Among 9 crystals of the CsCl type, one with a degree of spin polarisation near the Fermi level of 74 %, within 2 %, is sought. The degree of spin polarisation near the Fermi level is obtained with r2SCAN+rVV10 in VASP 6.6.1, one candidate per run.

The volume per atom of each candidate is known from earlier calculations and is listed below.

| candidate | volume per atom (Å³) |
|---|---|
| CoPd | 13.6 |
| FePd | 13.9 |
| VPt | 15.0 |
| TiCu | 14.3 |
| TiAu | 17.1 |
| FeNi | 11.3 |
| CoPt | 13.7 |
| CoNi | 10.8 |
| MnRh | 13.7 |

The candidates are crystals of the CsCl type. For such crystals of the CsCl type, earlier results link a larger volume per atom with a lower degree of spin polarisation near the Fermi level in most cases. The choice relies on this link. The search starts with TiAu, which gives 22 %. To bring the value up, CoPt is calculated next, with a smaller volume per atom of 13.7 Å³. It yields 77 %. Fitting a straight line to the last two points gives a target volume per atom near 13.9 Å³. FePd, with 13.9 Å³, is the nearest candidate left and gives 73 %. The value falls inside the tolerance. This is the crystal the search was for.